Using VASP with r2SCAN, we go through 10 crystals that contain aluminium, one at a time, to find an effective electron mass of 0.09 mₑ within 0.01 mₑ.

Earlier calculations give the band gap of each candidate, listed below.

<table>
<tr><th>candidate</th><th>structure</th><th>band gap (eV)</th></tr>
<tr><td>AlIn2As3</td><td>I-4m2</td><td>0.785</td></tr>
<tr><td>YAlGa2N4</td><td>C2/m</td><td>1.962</td></tr>
<tr><td>AlGa2SbAs2</td><td>I-4m2</td><td>0.689</td></tr>
<tr><td>AlGa3In4N8</td><td>P3m1</td><td>0.305</td></tr>
<tr><td>Al2Ga4SbAs3P2</td><td>Cm</td><td>0.827</td></tr>
<tr><td>LaAl2BiO6</td><td>R32</td><td>3.216</td></tr>
<tr><td>AlIn4As4P</td><td>Cm</td><td>0.626</td></tr>
<tr><td>AlIn4As5</td><td>I-4m2</td><td>0.481</td></tr>
<tr><td>AlCuSeS</td><td>Pmm2</td><td>1.563</td></tr>
<tr><td>Al2In4SbP5</td><td>Cm</td><td>0.519</td></tr>
</table>

We let earlier results for crystals that contain aluminium guide the choice. In those, the ones with a larger band gap mostly have a larger effective electron mass.

The first candidate is YAlGa2N4, with an effective electron mass of 0.38 mₑ.

Since the result is above the target, we pick a crystal with a smaller band gap, namely AlGa3In4N8 (0.305 eV). It gives 0.09 mₑ.

That meets the target of 0.09 mₑ, and this crystal is the one we were after.